Biaxial strain in the (100) plane and the mean nearest-neighbour distance of CoNi2S4 (spinel)

We seek the biaxial strain in the (100) plane at which CoNi2S4 (spinel) has a mean nearest-neighbour distance of 2.1959 Å, within 0.0020 Å. The answer comes from PBE calculations in GPAW. Only the settings -2, -1, 0, +1 and +2 % are available for runs.

A first run at 0 % gives 2.1820 Å.

The value so far is too low. It is known that stretching a crystal usually moves its atoms apart. The next run therefore used +2 % and gave 2.1961 Å.

The result lies within the tolerance. No further runs are needed.

The runs suggest, by interpolation, that 2.1959 Å is reached exactly at about +1.97 %.